The volume per atom of crystals that contain aluminium: a search for a given value

To identify which of 11 crystals that contain aluminium reaches a volume per atom of 9.35 Å³ within 0.80 Å³, the volume per atom is calculated candidate by candidate with PBE as implemented in VASP. The following table gives the mean atomic mass of every candidate, which is known in advance.

```
candidate            mean atomic mass (u)
Lu2Zr3Al3 (Amm2)                    88.07
Al2Ga3Sb5 (C2)                      87.19
V6Zn8Al8Pd7 (Fm-3m)                 61.71
AlGaIn2Sb4 (Pm)                    101.67
Al2Cu3Rh3 (R-3m)                    69.17
ZnAl4CdO8 (C2/m)                    29.55
LuAl2FeO6 (R32)                     38.08
Al7Sb3As4 (R3m)                     60.99
Al3BAs4 (Pm)                        48.93
AlGa2In9As12 (Cm)                   87.45
Al4GaBN6 (Cm)                       22.71
```

For crystals that contain aluminium, it is known from earlier results that the volume per atom is mostly larger where the mean atomic mass is higher. This relation served as a guide in the search.

For ZnAl4CdO8, the first crystal calculated, the volume per atom comes out as 10.37 Å³.

To lower the result, a crystal with a lower mean atomic mass is selected: Al4GaBN6 (22.71 u). Its calculation yields 10.03 Å³.

This crystal meets the target within the tolerance and is thus the one being looked for.